At which biaxial strain in the (11-20) plane does the volume per atom of TbYAl4 (P6/mmm) reach 20.1 Å³, within 0.1 Å³? We answer this with MACE-MPA-0 calculations in MACE. Only the settings -2.4, -1.2, 0 and +1.2 % are available, so the search is limited to these values.

Run one is at 0 %. It gives 20.9 Å³. Our value is too high, and stretching a crystal usually gives it more volume. The search therefore moves to −1.2 %, where we get 20.5 Å³. A straight line through the last two runs reaches the target at about −2.4 %. The nearest available setting is −2.4 %, which gives 20.1 Å³. The result matches the target within the tolerance, so we stop here.